The task is to find, among 14 crystals of three elements, one with a formation energy within 0.1000 eV/atom of −2.0832 eV/atom. Each candidate requires a separate PBE calculation in Quantum ESPRESSO.

For each candidate, the volume per atom is available from earlier calculations. The values are these:

```
candidate	structure	volume per atom (Å³)
TaSi2Ge3	P3m1	22.925
WSnO5	Pm	13.943
In2CdTe4	I-4	36.993
Cr3SiO8	Pmmm	9.272
Ga3AlN4	P3m1	11.486
Li2AgBi	Heusler	18.997
CaFeO2	P4/mmm	11.941
Al2In3P5	R3m	24.125
TiWC	P3m1	12.618
ZnIr2C2	I4/mmm	12.020
WPb2O5	Pnma	14.928
NaBeAs	P6_3/mmc	19.137
NbGe2Sn	P3m1	27.901
Co3Ni2Si10	Immm	12.951
```

For crystals of three elements, earlier results indicate that the formation energy is mostly higher where the volume per atom is larger. The search uses this as a guide. Calculation begins with Al2In3P5, which gives −0.3704 eV/atom. The value is above the target, which calls for a smaller volume per atom. Cr3SiO8, at 9.272 Å³, gives −2.0449 eV/atom. This is the crystal sought. The search is complete after two runs.